At which biaxial strain in the (0001) plane does the density of WS2 (R3m) reach 8.073 g/cm³, within 0.010 g/cm³? We answer this with PBE+D3(BJ) calculations in the unnamed code. The available runs cover -2.25, -1.5, -0.75 and 0 % and no other settings.

The first run, at 0 %, gives 7.894 g/cm³. Because stretching a crystal usually lowers its density, a result that is too low points to -0.75 % as the next setting. That run gives 7.984 g/cm³.

A straight line through the two latest results meets the target near -1.49 %, so the next run uses -1.5 % and returns 8.075 g/cm³. The target of 8.073 g/cm³ is met within the tolerance, so no further run is needed.

The table below lists all runs described above in the order in which they were made.

```
strain (%)  density (g/cm³)
0                     7.894
-0.75                 7.984
-1.5                  8.075
```